**Matching a target elastic constant C44 within a set of crystals of four elements**

Which of 14 crystals of four elements has an elastic constant C44 of 51.39 GPa, within 5.00 GPa? We calculate the elastic constant C44 with PET-OMAD-S in UPET 0.3.1, one candidate at a time.

We start from the formation energy of each candidate, which earlier calculations provide. The values are collected below.

| candidate | structure | formation energy (eV/atom) |
|---|---|---|
| RbLaAsCl | R3m | -1.4518 |
| InCuAu2Sb | P3m1 | -0.0276 |
| TaWCN | P31m | -0.6849 |
| CdPtTeSe | P4/mmm | -0.1597 |
| Sn2Pb5Se2S5 | R3m | -0.5183 |
| CaAl2SiPb | P3m1 | -0.1648 |
| HfTaWC3 | I4mm | -0.5147 |
| AlIn2As2P | P3m1 | -0.2631 |
| AlBSbP | P3m1 | -0.0675 |
| NaSc2CuTe4 | P4/mmm | -0.7809 |
| LiMgPtSn | F-43m | -0.6850 |
| HfCdAu2Sn2 | R3m | -0.2837 |
| Mg4SiSn3N8 | R3m | -0.4790 |
| ZrHfAlN3 | I4mm | -1.5965 |

Earlier results tell us something useful here: among crystals of four elements, the elastic constant C44 is mostly lower when the formation energy is higher. The choice of candidates follows this trend. Starting with CdPtTeSe, we get an elastic constant C44 of 12.50 GPa. That is too low, so the next candidate should have a lower formation energy: Mg4SiSn3N8, with -0.4790 eV/atom. It gives 51.05 GPa. That is close enough to the target of 51.39 GPa, so the search ends with this crystal after two runs.